Among 11 crystals that contain iodine, one with a band gap of 2.3 eV, within 0.2 eV, is sought. Candidates are calculated one at a time with PBE+D3(BJ) in the unnamed plane-wave code.

The following values of volume per atom for the candidates come from earlier calculations.

<table>
<tr><th>candidate</th><th>volume per atom (Å³)</th></tr>
<tr><td>NaI4 (P4/mmm)</td><td>39.56</td></tr>
<tr><td>PbI2 (CdI2 type)</td><td>41.84</td></tr>
<tr><td>AgI2 (CdI2 type)</td><td>30.68</td></tr>
<tr><td>PbI2 (2H-MoS2 type)</td><td>41.42</td></tr>
<tr><td>KI (CsCl type)</td><td>38.02</td></tr>
<tr><td>NaI4 (C2/m)</td><td>40.45</td></tr>
<tr><td>CsI (CsCl type)</td><td>47.62</td></tr>
<tr><td>CdI2 (P-3m1)</td><td>35.49</td></tr>
<tr><td>AgI (P6_3mc)</td><td>31.11</td></tr>
<tr><td>KI (rock salt)</td><td>42.94</td></tr>
<tr><td>AgI (zinc blende)</td><td>34.33</td></tr>
</table>

Earlier results for crystals that contain iodine show that those with a larger volume per atom mostly have a larger band gap, and this guides the choice.

The first candidate is NaI4 (C2/m), and its band gap comes out as 0.0 eV.

Too low, so the search moves to a larger volume per atom. KI (rock salt), at 42.94 Å³, gives 4.0 eV.

By a straight line through the last two results, the target lies at a volume per atom of roughly 41.88 Å³. Next is PbI2 (CdI2 type) (41.84 Å³), with a result of 2.2 eV.

This crystal is the one that was looked for, so the search ends here.